# Locating the strain along [1-100] under uniaxial stress at which Zr3Hf2N5 (R-3m) attains a target uniaxial stress

At which strain along [1-100] under uniaxial stress does Zr3Hf2N5 (R-3m) attain a uniaxial stress of 6.68 GPa (tolerance 0.70 GPa)? This is addressed with PET-OMAD-S calculations performed in UPET. Calculations are available only at the following settings: -2.4, -1.2, +1.2 and +2.4 %.

The first setting, −2.4 %, yields −7.44 GPa.

The result so far is too low. Given that more stretching needs more tensile stress, +1.2 % is chosen next and yields 3.53 GPa.

Taking the last two results as linear gives about +2.2 % for the target. The nearest available setting is +2.4 %, with 6.69 GPa.

As this is within tolerance of the target value, no further runs are needed.